Problem: find the biaxial strain in the (001) plane at which the volume per atom of AlCu (P4/mmm) reaches 13.491 Å³ within 0.010 Å³. The volume per atom is calculated with vdW-DF-cx in SIESTA 5.4.2. Runs can be performed at 0, +0.75, +1.5 and +2.25 %, and at no other setting.

Starting at 0 %, the result is 13.351 Å³.

The current result is too low, and stretching a crystal usually gives it more volume. The search therefore moves to +0.75 %. Result: 13.414 Å³.

Assuming a straight line through the last two results, the target lies near +1.67 %. The run is made at the closest available setting, +1.5 %, and gives 13.496 Å³.

With this result the target of 13.491 Å³ is reached within the tolerance, and the search stops.